This entry finds the pressure at which the volume per atom of BaHCl (P4/nmm) reaches 21.6 Å³, within 0.6 Å³. Calculations with r2SCAN in the unnamed plane-wave code supply each value. Only the settings -2, -1, 0, 3, 7, 15, 30, 50, 75 and 100 GPa are available for this search.

A first run at 0 GPa returns 23.4 Å³.
The value so far is too high. Since pressure lowers the volume per atom, the search moves to 30 GPa, which gives 16.0 Å³.
A straight line through the last two runs reaches the target at about 7.3 GPa. The nearest available setting is 7 GPa, and it gives 20.2 Å³.
The target lies between the results at 0 GPa and 7 GPa, so the next run uses 3 GPa, which lies between them. It gives 21.7 Å³.
With this result inside the tolerance, the search concludes after four runs.